We sought the crystal among 11 crystals of space group R-3 whose band gap is 3.434 eV, within 0.200 eV. The band gap was calculated for one candidate at a time with LDA in SIESTA 5.4.2.

The volume per atom of each candidate is known from earlier calculations and is listed below.

```
candidate  volume per atom (Å³)
Zr2TiSe6                 22.600
Li8HfO6                   8.509
Li2WGeO6                  9.385
MnNiO3                    8.692
Pd2PtTe6                 23.928
AlGaS3                   17.334
MgHfF6                   14.953
Li8TiO6                   7.967
MgSiSe3                  20.950
KAlC2O6                  10.820
Si                       17.716
```

In earlier results for crystals of space group R-3, crystals whose volume per atom is larger mostly have a smaller band gap. We rely on this trend when selecting candidates.

The first calculation, for Si, gave 0.000 eV.

The value was too low. The next candidate, Li2WGeO6, has a smaller volume per atom of 9.385 Å³, and it gave 2.671 eV.

To raise the result, the next candidate needed a smaller volume per atom. Li8TiO6, with 7.967 Å³, gave 3.485 eV.

It is therefore the crystal that was looked for. The search required three runs.